A series of SCAN calculations with VASP was used to identify the share of Se replaced by Br at which the density of states near the Fermi level of Pt2Se3S (P3m1) comes to 0.273 states/eV per atom, within 0.005 states/eV per atom. The structures entering these calculations had been optimized with r2SCAN+rVV10. Calculations are available only at the following settings: 0, 3.7, 8.33 and 16.67 %.

The first setting, 0 %, gives a value of 0.115 states/eV per atom. A value below the target at the limiting setting restricted the search to the settings on the opposite side. Accordingly, 3.7 % was chosen for the second run, and it gave 0.258 states/eV per atom. The previous change moved the value toward the target without reaching it. Proceeding further, to 8.33 %, yields 0.284 states/eV per atom. Although the target of 0.273 states/eV per atom is bracketed by the results at the adjacent settings 3.7 % and 8.33 %, neither result lies within the tolerance. Of the two, 8.33 % comes closest, giving 0.284 states/eV per atom. Interpolating linearly between them places the target near 6.4 %.